# A screen of crystals that contain aluminium for a target formation energy

The question here is which of 14 crystals that contain aluminium has a formation energy of -1.34 eV/atom to within 0.05 eV/atom. We calculate the formation energy candidate by candidate with PBEsol, using VASP. The volume per atom of each candidate is known from earlier calculations and is listed below.

<table>
<tr><th>candidate</th><th>structure</th><th>volume per atom (Å³)</th></tr>
<tr><td>Al6As5N</td><td>P31m</td><td>20.14</td></tr>
<tr><td>Al4GaN5</td><td>Imm2</td><td>10.66</td></tr>
<tr><td>AlGePbH</td><td>P3m1</td><td>18.32</td></tr>
<tr><td>BeAl2Rh3</td><td>P-3m1</td><td>12.29</td></tr>
<tr><td>AlGeP</td><td>P3m1</td><td>21.30</td></tr>
<tr><td>Al3CoNi</td><td>Imm2</td><td>12.94</td></tr>
<tr><td>Al2CuAgTe4</td><td>Ama2</td><td>28.63</td></tr>
<tr><td>V2AlGaO8</td><td>P-1</td><td>9.45</td></tr>
<tr><td>AlGaIn2S6</td><td>R3</td><td>19.56</td></tr>
<tr><td>GaAlP2</td><td>I-42d</td><td>20.30</td></tr>
<tr><td>AlInCu2Se4</td><td>I-4</td><td>22.69</td></tr>
<tr><td>AlCuRh</td><td>Fmmm</td><td>13.50</td></tr>
<tr><td>Al2In4SbP5</td><td>Cm</td><td>24.97</td></tr>
<tr><td>Al2AsCNO</td><td>R-3m</td><td>11.37</td></tr>
</table>

Earlier results for crystals that contain aluminium show that those with a larger volume per atom mostly have a higher formation energy, and we use this to guide the choice among them.

The search starts with GaAlP2, which gives -0.49 eV/atom.

Since the value is too high, the next candidate should have a smaller volume per atom. We chose BeAl2Rh3, with 12.29 Å³, and found -0.96 eV/atom.

Being above the target, this calls for a candidate with a smaller volume per atom. V2AlGaO8, at 9.45 Å³, gives -2.42 eV/atom.

The last two results, joined by a straight line, suggest a volume per atom of about 11.55 Å³. Among the remaining crystals, Al2AsCNO with 11.37 Å³ is closest. Its result is -0.66 eV/atom.

A linear estimate from the two latest results points to a volume per atom around 10.63 Å³, and Al4GaN5 (10.66 Å³) is the nearest candidate still left. It gives -1.32 eV/atom.

This is within the tolerance of the target value, so this crystal is the one we were looking for, found after five runs.